This search finds the number of layers that gives WSeS (P-3m1) a minimum direct gap of 1.234 eV, within 0.001 eV. Each run is an LDA calculation in VASP 6.6.1. Before these calculations, all structures had been relaxed with PBE+D3(BJ). No setting other than 1, 2, 3 and 4 layers can be run.

The search starts at 1 layer, which gives 1.813 eV. The opening run, at an extreme setting, gave too high a value. That leaves settings on a single side. Next is 3 layers, with a result of 1.234 eV. This is within the tolerance, so the search ends.